To identify the pressure giving a mean nearest-neighbour distance of 2.173 Å (tolerance 0.002 Å) for LaScO3 (P3m1), we performed PBEsol calculations in VASP at several settings. Runs are available at 0, 3, 6 and 12 GPa and at no other settings.

A calculation at 0 GPa gives a value of 2.180 Å.

Given that pressure usually brings the atoms closer together, and that the value found so far is too high, the search continues at 6 GPa. The result there is 2.164 Å.

A straight line through the last two runs reaches the target at about 2.6 GPa. The nearest available setting is 3 GPa, which gives 2.172 Å.

This meets the target within the tolerance, and the search is therefore complete.